Calculations with PET-OMat-S+D3(BJ) in UPET are used to find the pressure at which the mean nearest-neighbour distance of Cu2O (Pn-3m) comes to 1.8160 Å, allowing a deviation of 0.0030 Å. It should be understood that results can be obtained solely at 0, 4, 8, 12 and 16 GPa.

A first calculation at 0 GPa yields 1.8337 Å. At this stage the result is too high. It is known that pressure usually brings the atoms closer together, and the search therefore moves to 8 GPa, where the value is 1.8001 Å. A linear estimate from the last two results places the target near 4.2 GPa. The run is therefore made at 4 GPa, the closest setting available, and yields 1.8156 Å. This result agrees with the target of 1.8160 Å within the tolerance, and the search ends after three runs.